A shear modulus of 48.7 GPa, within 1.0 GPa, is sought among 10 crystals that contain cadmium. Candidates are calculated one after another with MACE-MPA-0 in MACE.

For each candidate, the formation energy was calculated earlier. These values appear below.

```
candidate           formation energy (eV/atom)
BaCd3Te4 (Pm-3m)                        -0.538
Al2Cd3O6 (R3m)                          -1.870
Zn2CdHgS4 (P-42m)                       -0.586
Zn3CdSn2O8 (Pm)                         -1.567
Mg6CdS7 (R-3m)                          -1.291
Mg2CdSe2S (Imm2)                        -1.079
Mg4ZnCdAs4 (Pm)                         -0.444
MgCdHg2Te3S (Pm)                        -0.448
BaCd3O4 (Pm-3m)                         -1.347
Mg9ZnCd2O12 (C2/m)                      -2.403
```

For crystals that contain cadmium, earlier results link a higher formation energy with a lower shear modulus in most cases. The choice of the next candidate followed this rule. First, Zn2CdHgS4 is tried. It gives a shear modulus of 22.8 GPa. The result is below the target. So the next candidate has a lower formation energy: BaCd3O4, at -1.347 eV/atom. It gives 48.3 GPa. The crystal meets the condition. The search took two runs.